Below, the biaxial strain in its plane is varied for CaZnCl4 (single layer) until its electron affinity lies within 0.01 eV of 3.91 eV. The calculations were done in CP2K 2026.2 with PBE+D4. Calculations are available only at the following settings: 0, +0.75, +1.5 and +3 %.

At +3 %, the first run gives 4.07 eV. The first run was made at an extreme setting, and the result was above the target. Only one side of the range is left to try. With +1.5 % the value is 3.99 eV. Drawing a straight line through the last two results, we expect the target at about 0.00 %. The run at 0 %, the nearest setting we can use, gives 3.91 eV. That is close enough to the target of 3.91 eV, and the search ends after three runs.